The mean nearest-neighbour distance of GaAlAs2 (P-4m2) should reach 2.480 Å, within 0.003 Å. The biaxial strain in the (110) plane needed for this is found by PBE calculations in the unnamed plane-wave code. Runs can be made at -3, -1.5, 0, +1.5 and +3 % and at no other settings.

We start at +1.5 % and obtain 2.496 Å. Because stretching a crystal usually moves its atoms apart, a value that is too high points to the next setting, -1.5 %. It gives 2.468 Å. Fitting a straight line to the last two runs puts the target near -0.2 %. At 0 %, the nearest available setting, the result is 2.482 Å. This satisfies the target within tolerance, and the search ends.